Work function of PtTe (NiAs type) as a function of thickness of a film with (10-10) faces

This section finds the thickness of a film with (10-10) faces giving PtTe (NiAs type) a work function of 4.578 eV, within 0.004 eV, using PBE calculations in CP2K 2026.2. The calculations use structures previously relaxed with PBEsol. Calculations are available only at 7.3, 11, 14.6 and 18.3 Å.

A first calculation at 7.3 Å gives 4.460 eV. After the first run, at a boundary setting, the value fell short of the target. The search continues on the one remaining side with 14.6 Å, which yields 4.567 eV.

Continuing in the same direction, the run at 18.3 Å gives 4.578 eV. This value meets the target within the tolerance, and the search is finished after three runs.